We have 11 crystals of space group C2/m that contain germanium, and we want the one whose Debye temperature comes to 209 K, give or take 10 K. Each candidate gets its own PET-OMAD-S calculation in UPET 0.3.1. From earlier calculations, we already know the mean nearest-neighbour distance of each candidate:

```
candidate   mean nearest-neighbour distance (Å)
NbW2Si4Ge2                               2.6150
SiGeSn2                                  2.5238
GeSn3Se2S6                               2.5150
Ge3SnSe4                                 2.7707
Ge3SnTe4                                 2.9698
BaGe2Pb                                  2.9841
VW2Si4Ge2                                2.5790
GeSn2Te4                                 2.9219
WSiGe                                    2.6069
Ge3SnS4                                  2.6279
Ge4Te2SeS                                2.7751
```

To choose the next candidate, we lean on earlier results for crystals of space group C2/m that contain germanium, which show that those with a larger mean nearest-neighbour distance mostly have a lower Debye temperature.

First up is VW2Si4Ge2, with a Debye temperature of 553 K.

Too high. BaGe2Pb, whose mean nearest-neighbour distance is 2.9841 Å, is larger in mean nearest-neighbour distance and gives 160 K.

A straight line through the two latest results crosses the target at a mean nearest-neighbour distance of about 2.9336 Å. So we pick GeSn2Te4, with 2.9219 Å, and get 196 K.

As the result falls short of the target, Ge4Te2SeS, with a smaller mean nearest-neighbour distance of 2.7751 Å, is calculated next and gives 270 K.

Let's take stock after four runs. Going by the results so far and the rule we used to steer the search, the crystal we want should have a mean nearest-neighbour distance between 2.7751 Å and 2.9219 Å. None of the candidates we haven't tried yet falls in that window, so the search ends here without a match. The closest we got was GeSn2Te4, at 196 K.